Picking a crystal by band gap among crystals that contain indium

We search 10 crystals that contain indium for a band gap of 3.076 eV, within 0.070 eV, using RPBE calculations in VASP, one candidate after another. Structures were not relaxed with the method used here but earlier, with PBEsol.

The mean atomic mass of each candidate is already known and is listed below:

| candidate | structure | mean atomic mass (u) |
|---|---|---|
| Al3InCo2Ni2 | I4mm | 53.9 |
| MgInPO5 | P2_1/c | 31.3 |
| InMo6S8 | R-3 | 63.1 |
| GaInO3 | C2/m | 46.5 |
| Sc3In2N5 | Immm | 43.5 |
| GaInTe2 | I4/mcm | 109.9 |
| In2TeS | R-3m | 97.3 |
| In6Sb3AsP2 | Pmm2 | 99.3 |
| AlInSe3 | R32 | 75.7 |
| Sc5InN6 | C2/m | 35.3 |

The choice is guided by earlier results for crystals that contain indium, where a smaller band gap is mostly found together with a higher mean atomic mass. Starting with Sc3In2N5, the result is 1.066 eV. That is too low, so the next candidate should have a lower mean atomic mass: MgInPO5, with 31.3 u. It gives 3.067 eV. Since the result lies within the tolerance, the search is over and this crystal is the one sought.